Question: what strain along [0001] under uniaxial stress gives AlGaInN3 (P3m1) a uniaxial stress of -7.57 GPa, within 0.80 GPa? The runs below use PBEsol as implemented in VASP. Available settings: -2.4, -1.2, +1.2 and +2.4 %. Calculations at other settings are not possible.

Run one, at +1.2 %: 3.89 GPa. Result so far: too high. It is known that more stretching needs more tensile stress, which points to -1.2 %. That run gives -3.90 GPa. Fitting a straight line to the last two runs, I expect the target near -2.3 %. The run at -2.4 %, the nearest option, gives -7.77 GPa. That is within the tolerance, so the search ends here.

I summarise all of these runs in the following table, in the order made.

| strain (%) | uniaxial stress (GPa) |
|---|---|
| 1.2 | 3.89 |
| -1.2 | -3.90 |
| -2.4 | -7.77 |